At which biaxial strain in the (0001) plane does the density of TiCd2SnO6 (R3) reach 6.567 g/cm³, within 0.010 g/cm³? Calculations with PBEsol in Quantum ESPRESSO 7.5 answer this. Runs can only be done at -1.6, -0.8, 0, +0.8 and +1.6 %.

The search starts at 0 %. The result is 6.546 g/cm³. So far the result is too low. It is known that stretching a crystal usually lowers its density. This points to -1.6 % as the next setting, which gives 6.641 g/cm³. The target lies between the results at -1.6 % and 0 %, so the next run is at -0.8 %, between them. It gives 6.594 g/cm³. Both -0.8 % and 0 % fall outside the tolerance, although the target of 6.567 g/cm³ lies between their results. They are neighbours, so no setting remains between them. The nearest result is that of 0 %, 6.546 g/cm³. A straight line through the two results meets the target near -0.35 %.